## Crystals of three elements: selection of a candidate by band gap

The task is to identify which of 14 crystals of three elements has a band gap of 4.397 eV, within 0.300 eV. The band gap is calculated with GLLB-SC in GPAW 26.7.0, one candidate at a time. The calculations were performed on structures that had been relaxed with PBE beforehand.

For all candidates, the mean atomic mass is available in advance, as shown below.

| candidate | structure | mean atomic mass (u) |
|---|---|---|
| RbNaF2 | R-3m | 36.6 |
| Si3Ge3N8 | R3 | 29.6 |
| MgBeSe2 | P6_3mc | 47.8 |
| TaNbO5 | Immm | 50.6 |
| SnSiO4 | Cmmm | 35.1 |
| HfGe2N4 | Pm | 54.3 |
| MgCd2Se3 | P6_3mc | 81.0 |
| RbAu3Se2 | P-3m1 | 139.1 |
| CaWO4 | I4_1/a | 48.0 |
| LiZnF3 | Cmcm | 25.9 |
| SrZrO3 | P4mm | 45.4 |
| Ge2SnN4 | P2_1/m | 45.7 |
| Pb3Se2S | Immm | 135.3 |
| Si2PbC3 | Imm2 | 49.9 |

In earlier results for crystals of three elements, the crystals with a higher mean atomic mass mostly have a smaller band gap. The search makes use of this.

The search begins with MgCd2Se3, which gives 2.104 eV.

This is too low, so a crystal with a lower mean atomic mass is taken next. The choice is Si2PbC3, with a mean atomic mass of 49.9 u, and it gives 1.584 eV.

The value obtained for Si2PbC3 runs counter to the rule of thumb and lies further from the target. Other influences besides the mean atomic mass are thus at work, and the search goes on. Since the result is too low, the search moves to a lower mean atomic mass. The candidate Si3Ge3N8, whose mean atomic mass is 29.6 u, gives 4.519 eV.

It is thus the crystal that was sought, and the search ends here.